# GaS (single layer): setting the minimum direct gap by strain along the line at right angles to a shortest lattice vector under uniaxial stress

Sought here is the strain along the line at right angles to a shortest lattice vector under uniaxial stress that gives GaS (single layer) a minimum direct gap of 2.475 eV within 0.007 eV. The values come from RPBE in SIESTA. Sampling is restricted to -0.5, 0, +0.5 and +1 %, with nothing in between.

At +1 %, the first run gives 2.332 eV.
With the first run at a limit of the range and its value too low, the remaining choices all lie on one side. The run at +0.5 % yields 2.382 eV.
Drawing a straight line through the last two points puts the target near -0.43 %, so -0.5 % comes next and gives 2.475 eV.
The target of 2.475 eV is met within the tolerance, and the search is complete after three runs.